Search among 12 crystals of four elements for a minimum direct gap of 2.40 eV, within 0.08 eV. Each candidate is calculated separately with rVV10, using Quantum ESPRESSO.

The following table lists the mean nearest-neighbour distance of each candidate, known from earlier calculations.

| candidate | mean nearest-neighbour distance (Å) |
|---|---|
| Al2B2AsN3 (Pmm2) | 1.70 |
| SnBiSbTe4 (R3m) | 3.14 |
| YPbPI2 (P-6m2) | 3.05 |
| PbAs2Te2S2 (R-3m) | 2.85 |
| BaCaTi2O6 (P4/mmm) | 2.12 |
| Ca2GeSnF8 (P4mm) | 2.19 |
| ScPbPI2 (P-6m2) | 2.98 |
| GeSb2Te2Se2 (R3m) | 2.93 |
| YBi2ClO4 (P4/mmm) | 2.42 |
| ScAl2InN4 (P-42m) | 1.99 |
| GaAsP2Se6 (R3) | 2.39 |
| SnBiSbS4 (R3m) | 2.82 |

Earlier results for crystals of four elements show that those with a larger mean nearest-neighbour distance mostly have a smaller minimum direct gap. This guides the choice of the next candidate.

The first candidate is PbAs2Te2S2. Its minimum direct gap comes out at 0.33 eV. To raise the result, ScAl2InN4 is taken next, with a smaller mean nearest-neighbour distance of 1.99 Å. It gives 2.36 eV. This is the crystal that was looked for. The search took two runs.